At what pressure does the shear modulus of LuNiSb (half-Heusler) come to 73.78 GPa, within 0.60 GPa? The runs below, done with PBEsol in VASP 6.6.1, answer this. I should say that runs are possible at 0, 2, 4 and 8 GPa and at nothing in between.

I started at 0 GPa, which gave 67.67 GPa.

The first run was at one end of the available settings, and its result came out too low. That leaves only the settings on one side, so the next run used 4 GPa, which gives 74.14 GPa.

This result is close enough to 73.78 GPa, so no further runs are needed. The search took two runs in total.